Finding the right number of layers for the minimum direct gap of HfSeS (P3m1)

We looked for the number of layers that brings the minimum direct gap of HfSeS (P3m1) to 2.59 eV, with a tolerance of 0.01 eV, using HSE06@PBE in GPAW 26.7.0. The structures we used were relaxed beforehand with a different method, PBE+D3(BJ). The runs were limited to 1, 2, 3 and 4 layers, so no other settings were available to us.

The first run, at 2 layers, gives 2.54 eV. This is lower than we want, and we need a second point to see which way to go. At 3 layers we get 2.51 eV. We went in the wrong direction there. Switching to the other side, at 1 layer, gives 2.59 eV. That lies within the tolerance of the target, so no more runs are needed.

The table below lists all the runs described above, in the order in which they were made.

| layers | minimum direct gap (eV) |
|---|---|
| 2 | 2.54 |
| 3 | 2.51 |
| 1 | 2.59 |